For ScInO3 (P3m1), which biaxial strain in the (11-20) plane gives a density of 5.84 g/cm³, within 0.01 g/cm³? Each run is an r2SCAN calculation in VASP. Only the following settings are available: -2.4, -1.2, 0, +1.2 and +2.4 %.

Start at +1.2 %. Result: 5.76 g/cm³.

Because stretching a crystal usually lowers its density and the current value is too low, the next setting to try is 0 %. This yields 5.84 g/cm³. That meets the tolerance, and the search stops after two runs.